A step-by-step search among crystals of space group Pmc2_1 for a target effective electron mass

In this example we search among 10 crystals of space group Pmc2_1. The goal is an effective electron mass of 0.74 mₑ, within 0.02 mₑ. We run PBE calculations in SIESTA, one candidate after another. We already know the band gap for every candidate from earlier calculations. Here they are.

| candidate | band gap (eV) |
|---|---|
| TaNbO5 | 2.60 |
| Cd2AgBiO4 | 0.86 |
| SrPbS2O8 | 4.24 |
| MgZnSnO4 | 1.49 |
| KSiSn2P3 | 1.09 |
| TaNbAs2O10 | 2.60 |
| ScGaN2 | 2.42 |
| BiSbTe3 | 0.44 |
| GaInN2 | 0.43 |
| YGaN2 | 1.20 |

Here is a useful pattern from earlier results. Among crystals of space group Pmc2_1, the effective electron mass is mostly larger when the band gap is larger. This guides the search. Our first choice is ScGaN2. For it we obtain 0.32 mₑ. The result is below what we want. We turn to SrPbS2O8, which has a larger band gap of 4.24 eV. Its calculation gives 1.16 mₑ. The value lies above the target. The next candidate should have a smaller band gap. TaNbO5 has 2.60 eV, and it gives 0.73 mₑ. This crystal fits. The search is over.